The task is to determine at which share of In replaced by Pb the lattice parameter c of In4As3P (Amm2) comes to 12.2259 Å within 0.0090 Å. Each run is a GFN1-xTB calculation in tblite 0.8.0. In this exercise the calculations can be carried out only at the settings 0, 6.25, 12.5 and 25 %, so the answer must be chosen from among these values.

Our first run is made at 6.25 %, and it gives 12.1377 Å.

Because the value is too low and one point fixes no direction, we take a second point at 0 %, where we find 12.0850 Å.

A linear estimate from the last two points puts the target at roughly 16.7 %, so the next run is at 12.5 %, the nearest setting we can use. It yields 12.2201 Å.

The result lies within the tolerance, and the search for 12.2259 Å is complete after three runs.